Crystals that contain tin screened for a given minimum direct gap

The aim was to find which of 14 crystals that contain tin had a minimum direct gap of 0.577 eV, within 0.100 eV. The minimum direct gap was calculated for one candidate at a time with PBEsol in Quantum ESPRESSO.

For each candidate the formation energy was known from earlier calculations, as listed in the following table.

```
candidate      structure  formation energy (eV/atom)
Si4GeSn               Cm                        0.06
Rb2Sn2O3            R-3m                       -1.47
ZrPdSn      half-Heusler                       -0.84
Si3GeSn2           I-4m2                        0.13
K2SnCl6           P4/mnc                       -1.53
BaZr2SnO6           Amm2                       -2.94
TiNiSn      half-Heusler                       -0.59
Ba3HfSn2O9          Cmmm                       -2.71
ZrSnPb2O6             Cm                       -1.99
SnH5CBr3N2          Amm2                       -0.55
Cs2ZnSnI6           P4/m                       -1.09
Na2WSnO6             R-3                       -2.00
BaZrTiSnO6          P4mm                       -2.84
Zr2AuRhSn2           R3m                       -0.78
```

The choice was guided by earlier results for crystals that contain tin, in which a higher formation energy mostly went with a smaller minimum direct gap.

The first candidate was Ba3HfSn2O9, with a minimum direct gap of 2.457 eV. The value was above the target. A higher formation energy was needed, and Zr2AuRhSn2, at -0.78 eV/atom, gave 1.145 eV. By a straight line through the last two points, the target lay at a formation energy of about 0.06 eV/atom. Among the remaining candidates Si4GeSn was nearest (0.06 eV/atom) and gave 0.579 eV. This one fell within the tolerance and was taken as the result of the search for 0.577 eV.